For SiGe7 (Pmm2), we look for the biaxial strain in the (100) plane that brings the volume per atom to 23.352 Å³, to within 0.080 Å³, using PBE calculations in GPAW. Runs can be done only at -1, 0, +1 and +2 %, and at no other settings.

At +1 %, the first result is 23.864 Å³.

-1 % comes next, because the value is too high and stretching a crystal usually gives it more volume. This run gives 23.112 Å³.

A linear estimate from the last two runs points to about -0.4 %. The closest setting we can use is 0 %, and it gives 23.514 Å³.

This one has no exact answer. -1 % and 0 % sit next to each other and their results enclose 23.352 Å³, but both are outside the tolerance. 0 % gives the closest value, 23.514 Å³. Drawing a straight line between the two results, the target would be reached at around -0.4 %.